# Finding the pressure that gives AlInSbP (Pmm2) a target maximum zone-centre phonon frequency without LO shift

The study seeks the pressure at which AlInSbP (Pmm2) has a maximum zone-centre phonon frequency without LO shift of 375.58 cm⁻¹, within 1.00 cm⁻¹. We run PBEsol in VASP to find it. Runs are available at 0, 0.5, 1 and 2 GPa and at no other setting.

Our first run uses 0 GPa and returns 366.11 cm⁻¹.

The opening run at the edge of the range returns a value below the target. That leaves settings on one side only, and 0.5 GPa comes next, with a result of 371.98 cm⁻¹.

The last two runs define a straight line that hits the target at about 0.81 GPa. We calculate at the nearest available setting, 1 GPa, which gives 377.72 cm⁻¹.

No available setting meets the tolerance. The neighbouring settings 0.5 GPa and 1 GPa bracket the target of 375.58 cm⁻¹, yet both miss it. Of the two, 1 GPa comes closest at 377.72 cm⁻¹. Linear interpolation places the target at about 0.81 GPa.